Using SevenNet-0 in SevenNet 0.13.0, I searched for the biaxial strain in the (100) plane at which NbInPb2O6 (Amm2) has a density of 7.986 g/cm³, to within 0.020 g/cm³. The available runs cover -2, -1, 0, +1 and +2 % and nothing in between.

Starting at 0 %, I obtain 7.803 g/cm³. With the value too low, I used what is known from physics: stretching a crystal usually lowers its density. That pointed me to -2 %, and the run gave 7.997 g/cm³. That is close enough, so no further runs were needed. Between the runs, the interpolated setting for exactly 7.986 g/cm³ is about -1.89 %.